### Hf3TiO8 (Pmmm): the pressure required for a prescribed mean nearest-neighbour distance

To determine at which pressure the mean nearest-neighbour distance of Hf3TiO8 (Pmmm) comes to 2.1224 Å (within 0.0006 Å), we performed a series of PET-OMAD-S calculations with UPET. Runs can be carried out only at 0, 1.5, 3 and 4.5 GPa, with no intermediate settings.

A first calculation at 0 GPa gives a value of 2.1263 Å.
It is known that pressure usually brings the atoms closer together. As the value reached so far is too high, the search moves to the side this points to, where 3 GPa gives 2.1178 Å.
According to a linear estimate from the last two runs, the target is reached at about 1.4 GPa. At 1.5 GPa, the closest available setting, we find 2.1220 Å.
The value is within the tolerance, which ends the search.